Here we search for the strain along [100] under uniaxial stress that gives Sr2TiNbO6 (I4/m) a uniaxial stress of 3.49 GPa, with a tolerance of 0.40 GPa, by running PBEsol calculations in VASP. Runs are available at -2, -1, +1 and +2 % and at no other settings.

We start at +1 % and get 2.22 GPa.

The result is too low, and more stretching needs more tensile stress. Following that, we choose +2 % for the next run and obtain 4.46 GPa. No setting reaches the target within the tolerance. The target of 3.49 GPa lies between the results for the neighbouring settings +1 % and +2 %, but neither result is close enough. The closest is +2 %, with 4.46 GPa. A straight line between the two results reaches the target at about +1.6 %.